We search for the share of La replaced by Mg that gives LaIn3 (Cu3Au type) a volume per atom of 27.298 Å³ within 0.100 Å³. The volume per atom is calculated with PBE in VASP 6.6.1. Only the settings 0, 33.3, 66.7 and 100 % are available for calculation.

Starting at 100 %, the result is 25.389 Å³. A value that is too low at the end of the range leaves only one direction open. This was the case for the first run. The next run used 33.3 %. The calculation gave 27.017 Å³. The change was in the right direction but too small. A run further on, at 0 %, gives 27.570 Å³. The settings 0 % and 33.3 % are neighbours among those available. The target of 27.298 Å³ lies between their results. Neither result is within the tolerance. The closer one comes from 0 %, with 27.570 Å³. A straight line between the two results reaches the target at about 16 %.

The runs described above are summarized below in the order in which they were performed.

```
share replaced (%)  volume per atom (Å³)
100                               25.389
33.3                              27.017
0                                 27.570
```